# Dependence of the band gap of CaMnF4 (I4/mcm) on biaxial strain in the (001) plane

At which biaxial strain in the (001) plane does the band gap of CaMnF4 (I4/mcm) come to 3.279 eV, within 0.010 eV? The question is addressed by calculations with r2SCAN, carried out in the unnamed code. For the relaxation of the structures, which was done first, PBE was used. Calculations are available only at -2.4, -1.2, 0, +1.2 and +2.4 %, so the question can be answered only for these settings.

A first calculation is made at +1.2 % and gives 3.177 eV. This is below the target, and a single run does not show in which direction to move, so a second run is made at 0 %. It gives 3.246 eV.

Further along in the same direction, at -1.2 %, the calculation gives 3.307 eV, as the previous step was too short. The target 3.279 eV falls between the results for -1.2 % and 0 %, which are adjacent settings. Both miss the tolerance. Closest: -1.2 %, at 3.307 eV. A straight line between the two results crosses the target near -0.6 %.